Calculations with LDA in the unnamed code were run on 9 crystals that contain gold, one at a time, to find one whose minimum optical phonon frequency reached 69.6 cm⁻¹ within 2.0 cm⁻¹. For each candidate the volume per atom had been calculated before. The table gives these values.

| candidate | structure | volume per atom (Å³) |
|---|---|---|
| Mg2AgAu | Heusler | 16.722 |
| MnAlNiAu | Pmmm | 12.890 |
| Cd2Au | I4/mcm | 19.530 |
| Li2Au | I4/mcm | 16.694 |
| AuPb2 | I4/mcm | 24.576 |
| Hf2Au | I4/mmm | 19.269 |
| Ca2AgAu | Heusler | 22.130 |
| CuAu | P4/mmm | 13.782 |
| NiAuSn8 | C222 | 22.865 |

Earlier results for crystals that contain gold showed that those with a larger volume per atom mostly had a lower minimum optical phonon frequency. This guided the choice of candidates. First candidate: NiAuSn8. Its minimum optical phonon frequency came out as 43.6 cm⁻¹. Since the value was too low, the next candidate needed a smaller volume per atom. Cd2Au, at 19.530 Å³, was run and gave 39.0 cm⁻¹. For Cd2Au, the result moved away from the target, against the expected trend. The volume per atom alone did not settle it. The search was continued. To bring the value up toward the target, a smaller volume per atom was tried: Li2Au, at 16.694 Å³, which gave 69.5 cm⁻¹. Its result lay within the tolerance, so this was the crystal looked for. The search ended after three runs.